**GaAlP2 (P3m1): biaxial strain in the (0001) plane required for a specified minimum direct gap**

The task is to find the biaxial strain in the (0001) plane at which the minimum direct gap of GaAlP2 (P3m1) reaches 2.869 eV, within 0.020 eV. Each run is a GLLB-SC calculation in GPAW. Before these calculations, all structures had been relaxed with PBEsol. Only the settings -2, -1, 0, +1 and +2 % are supported for runs.

Starting at 0 %, the run returns 2.702 eV.

The value is below the target, and the direction is not yet known. A second run is made at -2 %, giving 2.904 eV.

Between -2 % and 0 % the result crosses the target, so -1 % is tried next and gives 2.816 eV.

Between -2 % and -1 % the result passes the target of 2.869 eV, but both values stay outside the tolerance and no further setting is available. The best result is 2.904 eV, at -2 %. A straight line through the two results reaches the target at about -1.6 %.